## Which of the crystals of three elements has the wanted bulk modulus

Among 11 crystals of three elements, the aim is one with a bulk modulus of 47.6 GPa, within 10.0 GPa. Candidates are calculated one after another with MACE-MPA-0 in MACE. For each candidate, the volume per atom is known from previous calculations:

```
candidate  structure  volume per atom (Å³)
AgPd2Sn         Pmm2                17.355
Ta2Al3Cu        R-3m                15.008
NiCu2Pt          R3m                12.929
LuYCu6          R-3m                16.970
ScInN2          Pmm2                12.210
VMo3N4      P6_3/mmc                 9.704
CoCuAg          P3m1                13.834
In5BN6            R3                13.749
GaAuSe2         P3m1                26.340
TaNb7N8         Fmm2                10.920
MnFe2Co         Pmmm                11.621
```

For crystals of three elements, earlier results show a lower bulk modulus mostly in those with a larger volume per atom. The search follows this.

I started with LuYCu6. Its bulk modulus comes out as 79.3 GPa.

Too high. I moved to a larger volume per atom with AgPd2Sn (17.355 Å³), which gives 106.3 GPa.

Against the rule of thumb, AgPd2Sn moved the value away from the target. The volume per atom evidently does not decide alone. I continued from there. Since the value is too high, the next choice is GaAuSe2, whose volume per atom is larger at 26.340 Å³. The result is 46.0 GPa.

This is the crystal in question. The search is finished after three runs.